Question: at which biaxial strain in its plane does the maximum zone-centre phonon frequency without LO shift of InTe (single layer) reach 197.7 cm⁻¹, within 0.4 cm⁻¹? I answer it with PBE calculations in Quantum ESPRESSO. The settings available to me are -1, 0, +1 and +2 %, and no others.

At +2 % the first run gives 188.9 cm⁻¹.

The first run already sat at an end of the available settings and gave a value that is too low. Only one direction is left to try. I took 0 %, which gives 195.1 cm⁻¹.

A straight line through the last two runs reaches the target at about -0.8 %. The nearest available setting is -1 %, which gives 197.7 cm⁻¹.

That is inside the tolerance, and I need no further runs.